Target density: a search among crystals that contain selenium

Search over 10 crystals that contain selenium. Target density: 4.200 g/cm³ within 0.100 g/cm³. Each candidate is a separate revTPSS calculation in VASP.

The table lists the mean atomic mass of all candidates, known beforehand.

| candidate | structure | mean atomic mass (u) |
|---|---|---|
| Ge3Te2Se | I4/mmm | 92 |
| TiSe2 | I4_1/amd | 69 |
| CuSe | zinc blende | 71 |
| LiTiSe2 | P-3m1 | 53 |
| ZnPbTeSe | P3m1 | 120 |
| VTl3Se4 | I-43m | 122 |
| WSe3 | P-1 | 105 |
| MgSe | rock salt | 52 |
| Rb2Se | antifluorite | 83 |
| Hg2TeSe | P-4m2 | 152 |

The search relies on earlier results for crystals that contain selenium. In these, the density is mostly higher where the mean atomic mass is higher.

TiSe2 is calculated first. It gives 5.203 g/cm³. Too high. So the next pick has a lower mean atomic mass. MgSe, with 52 u, gives 4.171 g/cm³. The target was 4.200 g/cm³. This crystal meets it. No further candidates are needed.